Goal: find the pressure at which the volume per atom of Mo (bcc) equals 14.75 Å³ to within 0.02 Å³. Method: LDA calculations in VASP. Only the following settings can be used in a run: 0, 2.5, 5, 7.5 and 10 GPa.

The first setting tried is 0 GPa, which gives 15.12 Å³. The next run uses 2.5 GPa and gives 15.00 Å³. This choice follows from two facts: the value so far is too high, and pressure lowers the volume per atom. A straight line through the last two runs reaches the target at about 7.7 GPa. The nearest available setting is 7.5 GPa, and it gives 14.76 Å³. The result meets the target of 14.75 Å³ within the tolerance. The search stops here.